# Thickness of a film with (11-20) faces and the band gap of MgZnTe2 (P3m1)

I wanted to know at which thickness of a film with (11-20) faces the band gap of MgZnTe2 (P3m1) reaches 2.17 eV, within 0.02 eV. I answered this with calculations using PBE in VASP. Only the settings 6.7, 8.9, 11.2 and 13.4 Å are open to calculation here.

A first calculation at 13.4 Å gives 1.89 eV. My first run used a setting at one end of the range, and its value came out too low. That leaves only the settings on one side, so I ran 8.9 Å next. It gives 2.17 eV. The result meets the target of 2.17 eV within the tolerance, so the search ends after two runs.